Finding the pressure that gives MnSe (NiAs type) a chosen density

We want the density of MnSe (NiAs type) to come to 7.90 g/cm³, within 0.20 g/cm³, and ask which pressure achieves this. The answer comes from PBEsol calculations in Quantum ESPRESSO. Only the settings 0, 4, 8 and 16 GPa are open to calculation, and no values in between can be tried.

We begin at 0 GPa and obtain 6.33 g/cm³. So far the value is too low. Physics gives a clear hint here: pressure raises the density. Following that hint, we move to 8 GPa and obtain 7.36 g/cm³. By a straight-line estimate from the two latest runs, we need about 12.2 GPa. The closest setting is 16 GPa, which gives 8.32 g/cm³. The search ends without a match. Of the two neighbouring settings 8 GPa and 16 GPa, whose results enclose 7.90 g/cm³, 16 GPa comes closest with 8.32 g/cm³, though still outside the tolerance. If we draw a straight line between the two results, it meets the target at about 12.5 GPa.